A search was made for the pressure that brought the density of Sb2Te3 (R-3m) to 7.0 g/cm³, within 0.1 g/cm³, using calculations with PBE+D3(BJ) in VASP. Only the settings 0, 1.5, 3 and 6 GPa were accessible to the calculations.

At 0 GPa, the initial calculation yielded 6.6 g/cm³. The current value was too low, and because pressure raises the density, the search turned to the side this implied. At 3 GPa the result was 7.0 g/cm³. As this was within the tolerance, the search stopped at that point.